We have 13 crystals that contain phosphorus and want the one whose minimum direct gap is 1.3 eV, give or take 0.1 eV. Each candidate is calculated separately with GLLB-SC in GPAW. The crystal structures were relaxed beforehand with r2SCAN, not with the method used for these values. The table below gives the known mean atomic mass of each candidate.

| candidate | structure | mean atomic mass (u) |
|---|---|---|
| HgP4 | P2_1/c | 64.9 |
| AlInSbP | R3m | 73.6 |
| CdGeP2 | I-42d | 61.7 |
| B4SbAsP2 | Pmm2 | 37.7 |
| B2AsP | P-4m2 | 31.9 |
| Cd4P6ICl | C2 | 66.5 |
| B3P2N | Cmc2_1 | 18.1 |
| Li3P | P6_3/mmc | 12.9 |
| Al3InAs2P2 | Pmm2 | 50.9 |
| TiPN3 | Amm2 | 24.2 |
| CaP2C | R-3m | 28.5 |
| Ga3Sb2P | Imm2 | 80.6 |
| Li5PS4Cl2 | Amm2 | 22.1 |

Among crystals that contain phosphorus, a higher mean atomic mass has mostly gone together with a smaller minimum direct gap in earlier results, and we can use that to pick candidates.

For Li3P, the first one tried, the minimum direct gap is 3.3 eV. The result is above the target, so I moved to a crystal with a higher mean atomic mass, namely Al3InAs2P2 (50.9 u). That gives 2.3 eV. Too high. A higher mean atomic mass should help, so AlInSbP is next, with a mean atomic mass of 73.6 u, and it gives 0.6 eV. Drawing a straight line through the last two points, the target sits near a mean atomic mass of 64.3 u. The closest remaining crystal is HgP4, at 64.9 u, which gives 1.3 eV. So this crystal is the one, found after four runs.